Sought: which of 11 crystals with the rock-salt structure has a volume per atom of 21.8 Å³, within 1.0 Å³. The volume per atom is calculated with r2SCAN+D4 in VASP, one candidate at a time. For guidance, the already known mean atomic mass of every candidate is tabulated below.

| candidate | mean atomic mass (u) |
|---|---|
| TmN | 91.5 |
| LiCl | 21.2 |
| GaSe | 74.3 |
| NaCl | 29.2 |
| LiH | 4.0 |
| LiF | 13.0 |
| RbBr | 82.7 |
| TmAs | 121.9 |
| CdS | 72.2 |
| LuSe | 127.0 |
| LaBi | 173.9 |

Among crystals with the rock-salt structure, a higher mean atomic mass has mostly gone with a larger volume per atom in earlier results. The choice is guided by this.

First candidate: TmN. Result: 13.7 Å³. The value lies below the target. A higher mean atomic mass is therefore sought, and LuSe, at 127.0 u, gives 21.7 Å³. With this, a crystal matching the target of 21.8 Å³ is identified. The search ends here.